Our question concerns Ca2Mn2N (P4/mmm): what biaxial strain in the (001) plane brings its mean nearest-neighbour distance to 2.4015 Å, give or take 0.0005 Å? To find out, we run CHGNet 0.3.0 calculations in the chgnet package. You are limited to the settings -1, -0.5, 0, +0.5 and +1 %, and no runs can be made at values in between.

At +1 %, where we start, the calculation gives 2.4083 Å. Our current result is too high, and we know that stretching a crystal usually moves its atoms apart. This tells us which side of the range to search, and the next run, with +0.5 %, gives 2.4046 Å. A linear estimate from the last two runs puts the target at roughly +0.08 %. The nearest setting available is 0 %, which gives 2.4044 Å. The direction was right, the distance too small. Going on to −0.5 %, we get 2.4014 Å. This meets the target of 2.4015 Å within the tolerance, and the search is complete. An interpolation between the runs places the exact value of 2.4015 Å at about −0.483 %.

The following table gathers the runs just described, keeping the order in which they were done.

```
strain (%)	mean nearest-neighbour distance (Å)
1	2.4083
0.5	2.4046
0	2.4044
-0.5	2.4014
```